Finding the biaxial strain in the (010) plane at which PbCl2 (Pnma) reaches a target density

To answer at which biaxial strain in the (010) plane the density of PbCl2 (Pnma) reaches 5.59 g/cm³ within 0.01 g/cm³, runs with PET-MAD-S 1.6 in UPET are carried out. Within this work, runs are possible at 0, +0.75, +1.5 and +2.25 % and at no other settings.

At +1.5 %, the first run yields 5.64 g/cm³. It is known that stretching a crystal usually lowers its density. With the present value too high, the next run therefore uses +2.25 %, which yields 5.59 g/cm³. Since this result is close enough to the target of 5.59 g/cm³, the search ends.